This search looks for a crystal with a formation energy of -1.0655 eV/atom, within 0.0700 eV/atom, among 15 crystals that contain lead. Each candidate in turn gets a PBEsol calculation in VASP.

Earlier calculations provide the following values of the volume per atom for the candidates.

| candidate | volume per atom (Å³) |
|---|---|
| TiPb2BiO6 (Fm-3m) | 14.0 |
| MgPb4TeSe4 (R3m) | 27.8 |
| CdPb4Se5 (I-4m2) | 36.5 |
| CdPbTe2 (Imma) | 30.2 |
| NaPb2BiO6 (P4mm) | 15.9 |
| Zn3PbS4 (R3m) | 22.1 |
| BaPbO3 (cubic perovskite) | 15.8 |
| La8SnPb5 (I-4) | 33.1 |
| SiGePbC (I2_12_12_1) | 18.9 |
| MgPbSe2 (R3m) | 31.6 |
| TiSnPb2S6 (Amm2) | 27.1 |
| SrTiPb2O6 (P4mm) | 14.0 |
| HgSnPb2Te3Se (Pm) | 30.9 |
| HfV2PbO6 (Fm-3m) | 10.8 |
| La2Zn6Si3Pb (P-6m2) | 19.0 |

Among crystals that contain lead, a larger volume per atom mostly goes with a higher formation energy, according to earlier results. The search uses this to choose among the candidates.

First, we calculate TiSnPb2S6 and obtain -0.5696 eV/atom. Since the value is too high, the next choice is Zn3PbS4, with a smaller volume per atom of 22.1 Å³. The calculation returns -0.6380 eV/atom. To bring the result down toward the target, we choose a smaller volume per atom: SiGePbC with 18.9 Å³, giving 0.5815 eV/atom. The value for SiGePbC departs from the target instead of approaching it, so the volume per atom alone does not guide the search reliably. Further candidates follow. Since the value is too high, the next choice is HfV2PbO6, with a smaller volume per atom of 10.8 Å³. The calculation returns -1.9953 eV/atom. Since the value is too low, the next choice is BaPbO3, with a larger volume per atom of 15.8 Å³. The calculation returns -1.7695 eV/atom. Too low, so we turn to NaPb2BiO6, whose volume per atom of 15.9 Å³ is larger. It gives -1.0481 eV/atom. With this result, the crystal matches the target, and the search finishes.